### Minimum direct gap of In6WO12 (R-3) as a function of strain along [0001] under uniaxial stress

Calculations with PBEsol in CP2K were used to determine the strain along [0001] under uniaxial stress at which the minimum direct gap of In6WO12 (R-3) reaches 1.94 eV, within 0.01 eV. The structures used here were obtained beforehand by relaxation with r2SCAN. No settings other than 0, +1.2, +2.4 and +3.6 % were considered in the calculations.

The first run, at +1.2 %, gives 1.98 eV. The value is too high. Since one run does not show which way to go, a second run is made at +2.4 %. It gives 1.94 eV. The target 1.94 eV is thereby reached within the tolerance, and no further runs were made.